This section finds the biaxial strain in the (0001) plane giving BaZrSi3O9 (P-6c2) a mean nearest-neighbour distance of 1.7215 Å, within 0.0007 Å, using PET-MAD-S 1.6+D3(BJ) calculations in UPET 0.3.1. Calculations are available only at -4.5, -3, -1.5 and 0 %.

The first run, at 0 %, gives 1.7306 Å. Value so far: too high. Physically, stretching a crystal usually moves its atoms apart. The search therefore moves to -3 %, with the result 1.7214 Å. The result matches 1.7215 Å within the tolerance. The search ends after two runs.